**Selecting from films with (11-20) faces by electron affinity**

We searched 10 films with (11-20) faces for one with an electron affinity of 3.578 eV, within 0.030 eV. Each candidate was calculated in turn with HSE03 in VASP. We took the structures from earlier relaxations with PBEsol.

For each candidate, the band gap is known from earlier calculations, as shown in the following table.

| candidate | crystal structure | film | band gap (eV) |
|---|---|---|---|
| MgZn3O4(11-20) | P3m1 | 8.1 Å | 3.071 |
| Pb5TeSe2S2(11-20) | R-3m | 4.3 Å | 1.862 |
| Cd2SeS(11-20) | – | 8 Å, Se at the surface | 2.603 |
| Ge2SnSe2S(11-20) | P3m1 | 5.9 Å | 0.638 |
| ZnSiN2(11-20) | R3m | 9.2 Å | 2.126 |
| LiScS2(11-20) | P-6m2 | 17.4 Å | 2.024 |
| Be3Si3AsP5(11-20) | – | 11 Å, As at the surface | 0.651 |
| GaIn2AsP2(11-20) | P3m1 | 8.2 Å | 1.665 |
| GeSnTeSe(11-20) | R3m | 8.3 Å | 0.856 |
| Y2ScAlO6(11-20) | P-6m2 | 7.0 Å | 4.334 |

We guided the choice by a trend seen in earlier results for films with (11-20) faces. Those with a larger band gap mostly show a smaller electron affinity. Be3Si3AsP5(11-20) was calculated first. It gives 4.855 eV. To lower the result, we chose Cd2SeS(11-20), whose band gap is larger (2.603 eV). This gives 3.850 eV. A straight line through the last two results points to a band gap near 3.131 eV. The nearest candidate left is MgZn3O4(11-20) (3.071 eV), and it gives 3.751 eV. The result exceeds the target. Y2ScAlO6(11-20), with its larger band gap of 4.334 eV, gives 1.612 eV. The search ended without a match. From the results so far and the search rule, the wanted crystal should have a band gap between 3.071 eV and 4.334 eV. None of the untried candidates lies in this range. The closest result was that of MgZn3O4(11-20), with 3.751 eV.